In this example, the question is which of 11 crystals of space group P4mm that contain oxygen has an effective electron mass of 0.656 mₑ, within 0.030 mₑ. We calculate the effective electron mass for one candidate at a time, using r2SCAN in VASP. Since the minimum direct gap of each candidate was calculated earlier, we can list it right away:

```
candidate	minimum direct gap (eV)
HfSnPb2O6	3.099
MgSnO3	2.004
NaPb2BiO6	1.091
BaTiPb2O6	1.326
LaCu2BiSe2O2	0.476
Ca2TiSnO6	2.986
LaLuCu2Te2O2	1.643
SrTiPb2O6	1.797
NaZr2BiO6	3.313
CaTiPb2O6	2.144
Ti2SnPb3O9	2.469
```

What do earlier results for crystals of space group P4mm that contain oxygen tell us? Mostly, a larger minimum direct gap goes together with a larger effective electron mass, and we will let this guide the choice.

1. Starting with SrTiPb2O6, the calculation yields 0.291 mₑ.
2. That falls short, so the next candidate is Ti2SnPb3O9, with a larger minimum direct gap of 2.469 eV. Its result is 0.841 mₑ.
3. Using a straight line through the two latest results, the estimate is a minimum direct gap of about 2.243 eV. Of the candidates left, CaTiPb2O6 (2.144 eV) is closest, and its result is 0.375 mₑ.

So far the search has not found a match. From the results and the rule that guided the search, the crystal we want should have a minimum direct gap between 2.144 eV and 2.469 eV, yet none of the remaining candidates falls in that range. The closest result came from Ti2SnPb3O9, with 0.841 mₑ.